## Selecting from crystals of the CsCl type by density

The question here is which of 10 crystals of the CsCl type has a density of 10.890 g/cm³, within 0.300 g/cm³. The density is calculated for one candidate at a time with rSCAN in GPAW. Already known for every candidate, the mean atomic mass is given in the following table.

| candidate | mean atomic mass (u) |
|---|---|
| VRe | 118.6 |
| LaMg | 81.6 |
| AgPb | 157.5 |
| ZrRu | 96.1 |
| CdPd | 109.4 |
| ZrCu | 77.4 |
| LaHg | 169.8 |
| ScRu | 73.0 |
| GaPd | 88.1 |
| HfRu | 139.8 |

Since, among crystals of the CsCl type, the density has mostly been higher where the mean atomic mass is higher, the workflow takes this into account when choosing the next candidate.

The first calculation, for LaMg, yields 4.293 g/cm³. Since the result lies below the target, a crystal with a higher mean atomic mass is taken next: AgPb, at 157.5 u, which gives 11.007 g/cm³. This crystal satisfies the target within the tolerance, which ends the search after two runs.